There are 14 films with (10-10) faces to choose from. We want one whose surface energy is 1.92 J/m², within 0.10 J/m², and we calculate one candidate at a time with PBEsol in Quantum ESPRESSO. Before we begin, it helps to see what is known. Earlier calculations give the following mean nearest-neighbour distances for the candidates.

```
candidate         crystal structure    film  mean nearest-neighbour distance (Å)
ZrV2N3(10-10)                 P-3m1   5.2 Å                                 1.90
CoPd(10-10)                    R-3m   4.6 Å                                 2.42
Al5GaN6(10-10)                 P31m  14.1 Å                                 1.87
LiAuSn2(10-10)                P-3m1  11.3 Å                                 2.67
MgZnCdTe3(10-10)             P6_3mc   3.9 Å                                 2.66
Pb3Te2Se(10-10)               P-3m1   7.8 Å                                 2.96
Ga3As2P(10-10)               P6_3mc   6.8 Å                                 2.37
Al2GaInO6(10-10)              P-3m1   5.5 Å                                 1.87
Ni2Ge(10-10)               P6_3/mmc  13.8 Å                                 2.35
TiN(10-10)                NiAs type   7.6 Å                                 2.05
Zr2TaC3(10-10)                P-3m1   8.4 Å                                 2.16
CoCu3Sn4(10-10)               P-3m1   7.0 Å                                 2.53
Mg2ZnO3(10-10)                P-3m1  10.4 Å                                 1.99
Ta2WN3(10-10)                 P-62m   4.5 Å                                 1.99
```

For films with (10-10) faces, earlier results suggest a pattern. Where the mean nearest-neighbour distance is larger, the surface energy is mostly lower. We let this guide the search.

1. We start the search with CoCu3Sn4(10-10) and obtain 1.14 J/m².
2. Too low. To bring the value up, we move to a smaller mean nearest-neighbour distance. The next candidate is Ni2Ge(10-10) with 2.35 Å, and it gives 1.88 J/m².

Ni2Ge(10-10) meets the target with 1.88 J/m². The search ends after two runs.